Task: find the biaxial strain in the (010) plane that gives TaBi2SbO8 (Cm) a density of 8.509 g/cm³, within 0.020 g/cm³. The answer comes from PBEsol calculations done in VASP. A run can be set up at -0.75, 0, +0.75 and +1.5 %, but not at any other setting.

The first run, at -0.75 %, gives 8.739 g/cm³.

So far the result is too high. It is known that stretching a crystal usually lowers its density. This points to +0.75 % as the next setting, which gives 8.515 g/cm³. That meets the target within the tolerance, so the search finishes with two runs.